### Searching tin-doped crystals for a target substitution energy

The runs below search 13 tin-doped crystals for one with a substitution energy of 0.886 eV, within 0.100 eV. Candidates are taken in turn, and each is calculated with PBEsol in GPAW 26.7.0.

Earlier calculations supply the distance to the site's neighbours of the candidates, and the table below gathers these values.

| candidate | crystal structure | defect | mean distance to neighbours (Å) |
|---|---|---|---|
| RbKTiCl6 | F-43m | Sn-doped, cell of 36 atoms | 2.44 |
| La3Al11 | Immm | Sn-doped, cell of 28 atoms | 3.14 |
| ZrHg3 | Cu3Au type | Sn-doped, cell of 32 atoms | 3.17 |
| WSiGe | P4/mmm | Sn-doped, cell of 24 atoms | 2.74 |
| Li3Zn | Fm-3m | Sn-doped, cell of 32 atoms | 2.82 |
| RbVF3 | cubic perovskite | Sn-doped, cell of 40 atoms | 2.24 |
| Ga2InSb2As | P3m1 | Sn-doped, cell of 24 atoms | 2.70 |
| LiGaAg2 | Heusler | Sn-doped, cell of 32 atoms | 2.82 |
| Al2Cu | P-3m1 | Sn-doped, cell of 27 atoms | 2.88 |
| ScAlIn2O6 | R3 | Sn-doped, cell of 40 atoms | 2.10 |
| AlInP2 | R3m | Sn-doped, cell of 28 atoms | 2.66 |
| Al4As3P | Amm2 | Sn-doped, cell of 32 atoms | 2.61 |
| Ge | P6_3/mmc | Sn-doped, cell of 36 atoms | 2.60 |

For tin-doped crystals, earlier results show that the distance to the site's neighbours and the substitution energy mostly move in opposite directions, with a larger distance to the site's neighbours usually meaning a lower substitution energy. This pattern guided which candidates were tried. The search starts with Sn-doped Ga2InSb2As, whose substitution energy comes out at 0.433 eV. That result is too low, so the next candidate is a crystal with a smaller distance to the site's neighbours: Sn-doped Al4As3P, whose distance to the site's neighbours is 2.61 Å. It gives 2.389 eV. From a straight line through the previous two points, the target should correspond to a distance to the site's neighbours of about 2.68 Å. The candidate nearest to this is Sn-doped AlInP2, with 2.66 Å, which gives 2.212 eV. For this search, the expected distance to the site's neighbours lay between 2.66 Å and 2.70 Å, as indicated by the results so far and by the rule used to choose candidates. Since no untried candidate has a distance to the site's neighbours in that window, the search was ended there. The closest value came from Sn-doped Ga2InSb2As, at 0.433 eV.